Finding the right share of Se replaced by S for a target lattice parameter a of Zn3Be2Te3Se2 (R3m)

Using PET-MAD-S 1.6 in UPET, we search for the share of Se replaced by S that gives Zn3Be2Te3Se2 (R3m) a lattice parameter a of 6.9504 Å, within a tolerance of 0.0060 Å. Only the settings 0, 25, 50, 75 and 100 % can actually be computed here.

At 100 %, the first result is 6.9242 Å.

We started at the edge of the range and landed too low. From here the search can only go one way, so we try 50 %. This gives 6.9859 Å.

A linear estimate from the last two points puts the target near 79 %, so we run at 75 %, the closest setting, and get 6.9514 Å.

So 75 % does it, with 6.9514 Å. That took three runs.